Ga3Sb2P (P3m1): steering its lattice parameter c with the pressure

At which pressure does the lattice parameter c of Ga3Sb2P (P3m1) reach 20.8696 Å, to within 0.0200 Å? Calculations with PBE in Quantum ESPRESSO answer the question. The available runs cover 0, 1.5, 3 and 4.5 GPa and nothing in between.

A first run at 1.5 GPa returns 20.7053 Å. It is known that pressure usually shortens the lattice parameters. With the current value too low, the search moves to 0 GPa and obtains 20.8764 Å. With the target reached within the tolerance, no further runs are needed. In total the search took two runs. An interpolation between the runs places exactly 20.8696 Å near 0.06 GPa.